The task is to find the share of S replaced by Se at which ZrS2 (single layer) has a band gap of 0.83 eV, allowing a deviation of 0.03 eV. To do so, we perform calculations with PBE in FLEUR MaX-R8.1. It should be kept in mind that runs are possible at 0, 25, 50, 75 and 100 % and at no other settings.

At 0 %, the calculated value is 1.19 eV. Since the first run sat at the edge of the available settings and its value was too high, the remaining settings all lie on one side. Of these, 50 % is tried next and gives 0.57 eV.

The last two runs define a straight line, which crosses the target at approximately 29 %. At the nearest available setting, 25 %, we obtain 0.82 eV. The value agrees with the target of 0.83 eV within the tolerance, which concludes the search after three runs.